**Which biaxial strain in the (001) plane brings Zn2Si (antifluorite) to the wanted density**

Here is how I looked for the biaxial strain in the (001) plane that brings the density of Zn2Si (antifluorite) to 5.241 g/cm³, within 0.008 g/cm³. All runs used r2SCAN in GPAW 26.7.0. Keep in mind that the calculations can only be done at -2, -1, 0, +1 and +2 %.

The first run, at 0 %, gave 5.321 g/cm³.

With the current value too high, and given that stretching a crystal usually lowers its density, the sensible next step was +2 %. It produced 5.246 g/cm³.

With that, the target of 5.241 g/cm³ is met within the tolerance, and the search is done.